Goal: among 12 crystals that contain oxygen, a crystal with a volume per atom of 10.531 Å³ (within 0.200 Å³). Each candidate was run singly with CHGNet 0.3.0 in the chgnet package. The table gives the known mean atomic mass of every candidate.

| candidate | mean atomic mass (u) |
|---|---|
| KScTi2O6 (I-42m) | 27.58 |
| Y2O3 (R-3c) | 45.16 |
| MgHgW2O8 (P2) | 60.05 |
| TaNbV2O8 (P-4m2) | 41.98 |
| HfV3O8 (P2/m) | 38.28 |
| TaCrO4 (I4_1md) | 49.49 |
| ScFeBi2O6 (R3) | 61.48 |
| SnO2 (Pbcn) | 50.24 |
| BaNaHfBiO6 (F-43m) | 64.38 |
| NbAlO4 (P-42_1m) | 30.65 |
| SrFeO3 (cubic perovskite) | 38.29 |
| Ti3VO8 (Cmmm) | 26.88 |

Earlier results for crystals that contain oxygen showed that those with a higher mean atomic mass mostly had a larger volume per atom. This guided the choice of candidates.

The first crystal calculated was MgHgW2O8, with a result of 12.766 Å³. The last result was above the target. Next was SrFeO3, chosen for its lower mean atomic mass of 38.29 u, and it gave 12.001 Å³. To bring the value down toward the target, a lower mean atomic mass was tried: Ti3VO8, at 26.88 u, which gave 10.607 Å³. Its result lay within the tolerance, so this was the crystal looked for. The search ended after three runs.